**Searching single layers for a wanted minimum direct gap**

Using optB86b-vdW in VASP 6.6.1, the minimum direct gap was calculated for one candidate at a time, to find which of 8 single layers reaches 0.653 eV, within 0.030 eV.

For reference, here is the mean nearest-neighbour distance of every candidate, taken from previous calculations.

| candidate | mean nearest-neighbour distance (Å) |
|---|---|
| SnSe | 2.724 |
| HfS2 | 2.542 |
| MoS2 | 2.406 |
| BP | 1.854 |
| SiSeS | 2.384 |
| BiSbTeSe2 | 2.913 |
| SnTe | 2.918 |
| SnS | 2.581 |

Within single layers, the mean nearest-neighbour distance and the minimum direct gap have mostly moved in opposite directions in earlier results: a larger mean nearest-neighbour distance, a smaller minimum direct gap. That helps decide where to look. First in line is BiSbTeSe2. Its minimum direct gap is 1.221 eV. Above the target, so the search turns to a larger mean nearest-neighbour distance. For SnTe, with a mean nearest-neighbour distance of 2.918 Å, the result is 0.669 eV. The search is finished: this is the crystal that was sought, found after two runs.